Determination of the biaxial strain in the (100) plane at which Rb2Au2I5Cl (Cm) attains a target band gap

For Rb2Au2I5Cl (Cm), the biaxial strain in the (100) plane giving a band gap of 0.449 eV, with a tolerance of 0.010 eV, was searched for. The calculations were carried out at the r2SCAN level using VASP 6.6.1. No runs can be carried out except at -3, -2, -1 and 0 %.

A first calculation was made at 0 %, yielding 0.721 eV. A value above the target was obtained in the first run, which used a setting at one end of the range. The search is therefore continued on the one remaining side, with -2 %. The result is 0.531 eV. The last two results, joined by a straight line, place the target at about -2.9 %. At -3 %, the nearest setting available, 0.446 eV was obtained. This lies within the tolerance, and the search is ended.